**Working out the biaxial strain in the (001) plane needed for a given volume per atom in ZnAl2SnN4 (Pm)**

We used VASP with r2SCAN to work out which biaxial strain in the (001) plane gave ZnAl2SnN4 (Pm) a volume per atom of 12.07 Å³, allowing 0.02 Å³ either way. Only the settings -1, 0, +1 and +2 % are admissible for the calculations.

We started at 0 % and got 11.93 Å³. At this point the value was too low. We knew that stretching a crystal usually gives it more volume, so we moved to +2 %, which gave 12.24 Å³.

The linear estimate from the last two runs put the target at about +0.9 %, so we went to +1 %, the nearest available setting. That gave 12.08 Å³. So we had hit the target within the tolerance and stopped.

The table below lists every run described above, in the order they were made.

| strain (%) | volume per atom (Å³) |
|---|---|
| 0 | 11.93 |
| 2 | 12.24 |
| 1 | 12.08 |